**Strain along [001] under uniaxial stress required for a given maximum zone-centre phonon frequency without LO shift in WMo (Cmmm)**

The aim is the strain along [001] under uniaxial stress giving WMo (Cmmm) a maximum zone-centre phonon frequency without LO shift of 232 cm⁻¹, within 1 cm⁻¹, found by PET-OMat-S calculations in UPET 0.3.1. The computed data cover only the settings -1.6, -0.8, 0, +0.8 and +1.6 %.

A first calculation at -1.6 % yields 248 cm⁻¹. With the first run at the end of the range already too high, the remaining candidates lie on one side. Of these, -0.8 % comes next and gives 245 cm⁻¹. A further step, to 0 %, yields 240 cm⁻¹. A linear estimate places the target at about +1.28 %. The run at the nearest setting, +1.6 %, yields 232 cm⁻¹. This is within the tolerance of the target, and the search ends.

The table below gives every run in sequence.

```
strain (%)  max. phonon at Γ, no LO shift (cm⁻¹)
-1.6                                         248
-0.8                                         245
0                                            240
1.6                                          232
```